I looked for a crystal among 9 crystals of space group P3m1 that contain germanium with a minimum optical phonon frequency of 55.3 cm⁻¹, give or take 2.0 cm⁻¹. Each candidate was calculated in turn with LDA in GPAW.

I collected the mean nearest-neighbour distance of the candidates from earlier calculations in this table:

| candidate | mean nearest-neighbour distance (Å) |
|---|---|
| Co2NiGe2 | 2.3059 |
| Si3Ge5 | 2.3864 |
| Si2Ge3Sn | 2.4165 |
| Ge7C | 2.2604 |
| Si3Ge | 2.3544 |
| Ge7Sn | 2.4625 |
| Si2Ge2SnC | 2.2156 |
| SiGe7 | 2.4124 |
| Ge3Pb | 2.5103 |

In earlier results for crystals of space group P3m1 that contain germanium, the minimum optical phonon frequency is mostly lower when the mean nearest-neighbour distance is larger. This trend guides the choice.

I started with Ge7Sn, which gives 40.3 cm⁻¹. To bring the value up I chose SiGe7, with a smaller mean nearest-neighbour distance (2.4124 Å). It gives 49.9 cm⁻¹. Drawing a straight line through the last two results points to a mean nearest-neighbour distance near 2.3842 Å. I ran Si3Ge5, with 2.3864 Å, and got 55.8 cm⁻¹. That is close enough to 55.3 cm⁻¹, so the search ends with this crystal.